We want the lattice parameter c of MgF2 (rutile) to come to 2.973 Å, within 0.003 Å, by changing the pressure. Calculations with PET-MAD-S 1.6 in UPET 0.3.1 show when it does. Only the settings 0, 2.5, 5 and 10 GPa are available for runs.

A first run at 0 GPa gives 3.039 Å. The value is too high. Since pressure usually shortens the lattice parameters, the next setting to try is 5 GPa, which gives 3.002 Å. From the last two runs, a linear estimate puts the target at about 8.9 GPa. At 10 GPa, the nearest available setting, the result is 2.971 Å. That is close enough to the target of 2.973 Å, and we are done after three runs.